Screening crystals that contain boron by density

Among 14 crystals that contain boron, the target is a density of 6.242 g/cm³ to within 0.500 g/cm³. Calculations use PBEsol in the unnamed plane-wave code and treat one candidate at a time.

Already available is the mean atomic mass of every candidate, as shown below.

```
candidate       structure  mean atomic mass (u)
AlIn2BN4              I-4                    40
Al2In2BAs5            R3m                    67
SrB2C2             I4/mcm                    27
Mo6BC3               Amm2                    62
CeYCo6B4           P6/mmm                    52
AuBS2               I-42d                    68
ScAlB2N4               Pm                    19
Al5B2Sb2As5           R3m                    55
GaBP2                Ima2                    36
Ir2B         antifluorite                   132
LaCr2B6              Immm                    34
YAl3B2N6             P3m1                    23
WB                   Cmcm                    97
Al2Ga3BN6            P3m1                    30
```

Within crystals that contain boron, earlier results link a higher mean atomic mass to a higher density in most cases. Candidates are chosen with this in mind. The first candidate is SrB2C2, with a density of 3.814 g/cm³. The result falls short of the target. Moving to a higher mean atomic mass, we take AlIn2BN4 (40 u), which gives 6.047 g/cm³. This value matches the target of 6.242 g/cm³ within the tolerance, so the search ends with this crystal.